Among 14 crystals that contain rubidium, one with a minimum direct gap of 4.338 eV is sought, within 0.100 eV. The minimum direct gap comes from LDA runs in VASP, one candidate after the other. From earlier calculations, the formation energy is known for every candidate:

| candidate | structure | formation energy (eV/atom) |
|---|---|---|
| Rb2SnCl6 | Fm-3m | −1.695 |
| RbMg2AsSe | I-4m2 | −0.738 |
| CsRbIn2BrCl5 | Imm2 | −1.566 |
| RbNa5S6 | Amm2 | −0.914 |
| RbF | rock salt | −2.876 |
| Rb2CdSe2O6 | R-3m | −1.557 |
| Rb2ICl | R-3m | −1.928 |
| Rb2LiBiCl6 | P4/mmm | −1.674 |
| RbYTe2 | R-3m | −1.421 |
| Cs2RbTaO8 | I-42m | −1.772 |
| RbKIBr | R3m | −1.868 |
| RbNaPb2I6 | P4/mmm | −1.042 |
| Rb3ICl2 | P-6m2 | −1.954 |
| RbNaPb2Cl6 | P4/mmm | −1.429 |

Earlier results for crystals that contain rubidium suggest that a higher formation energy usually comes with a smaller minimum direct gap. The search uses this.

1. The first candidate is RbMg2AsSe, with a minimum direct gap of 0.690 eV.
2. That is too low, so the next candidate has a lower formation energy: Rb3ICl2, at −1.954 eV/atom. It gives 3.228 eV.
3. Below the target. RbF has a lower formation energy, −2.876 eV/atom, and gives 5.904 eV.

The search ends here without a match. Going by the results so far and the search rule, the wanted crystal should have a formation energy between −2.876 eV/atom and −1.954 eV/atom. None of the untried candidates falls in that range. The closest result was that of Rb3ICl2, at 3.228 eV.